Which of 14 crystals that contain tantalum has a volume per atom of 17.01 Å³, within 0.30 Å³? We calculate the volume per atom with vdW-DF-C09 in SIESTA, one candidate at a time. For every candidate, the mean atomic mass is already known. It is given in the following table.

| candidate | mean atomic mass (u) |
|---|---|
| TaVC (P3m1) | 81 |
| Ba2TaBiO6 (R-3) | 76 |
| Li2TaNbO6 (R3) | 38 |
| TaSe2 (P6_3/mmc) | 113 |
| Li2TaSbO6 (R-3) | 41 |
| TaNb2VO10 (Pm) | 41 |
| Ta5AlSiC3 (R3m) | 100 |
| Sr2TaS2O2 (Imm2) | 65 |
| Ba2TaBiO6 (P2_1/c) | 76 |
| TaNbP2 (P3m1) | 84 |
| Ta3NbN4O4 (Cm) | 63 |
| TaSbO5 (Pm) | 55 |
| TaAgO3 (R3c) | 67 |
| LaTaO4 (P2/c) | 64 |

The choice of candidate is guided by earlier results for crystals that contain tantalum, in which a higher mean atomic mass mostly came with a larger volume per atom. The search starts with TaAgO3, which gives 12.07 Å³. That is too low. Moving to a higher mean atomic mass, we take Ta5AlSiC3, whose mean atomic mass is 100 u. Its result is 13.36 Å³. Since the result is below the target, we look for a higher mean atomic mass. TaSe2, at 113 u, gives 21.84 Å³. After three runs, the search ends without a match. From the results so far and the rule that guided the search, the crystal we are looking for should have a mean atomic mass between 100 u and 113 u. However, none of the untried candidates falls in that range. The closest result was that of Ta5AlSiC3, at 13.36 Å³.